## Finding the biaxial strain in the (001) plane at which Si5GeN8 (Pm) reaches a wanted mean nearest-neighbour distance

This search targets a mean nearest-neighbour distance of 1.768 Å (within 0.001 Å) for Si5GeN8 (Pm), varying the biaxial strain in the (001) plane. All runs use PBE in VASP 6.6.1. Runs can be performed at 0, +1.5, +3 and +4.5 %, but not at any intermediate setting.

The first calculation, at 0 %, yields 1.750 Å. So far the value is too low. We know that stretching a crystal usually moves its atoms apart, so the search continues with +1.5 % and obtains 1.756 Å.

Drawing a straight line through the latest two points puts the target near +4.5 %. At +4.5 %, the closest setting, the result is 1.767 Å. This is within the tolerance, so the search ends here after three runs.